This section determines the biaxial strain in the (10-10) plane at which the density of Te (P3_121) reaches 6.576 g/cm³, within 0.006 g/cm³. The answer is obtained from PBE+D3(BJ) calculations in VASP. The available runs are restricted to the settings 0, +0.5, +1 and +1.5 %.

The initial run is made at 0 % and gives 6.614 g/cm³.
As the current value is too high and stretching a crystal usually lowers its density, the search moves to +0.5 %. The result there is 6.587 g/cm³.
Since the last step did not go far enough, the setting is advanced to +1.5 %, which yields 6.529 g/cm³.
The results at +0.5 % and +1.5 % enclose the target. A run at the intermediate setting +1 % gives 6.558 g/cm³.
No setting meets the tolerance. The target of 6.576 g/cm³ lies between the results for the neighbouring settings +0.5 % and +1 %, but neither is close enough. The nearer of the two is +0.5 %, with 6.587 g/cm³. Linear interpolation between the two results reaches the target at about +0.69 %.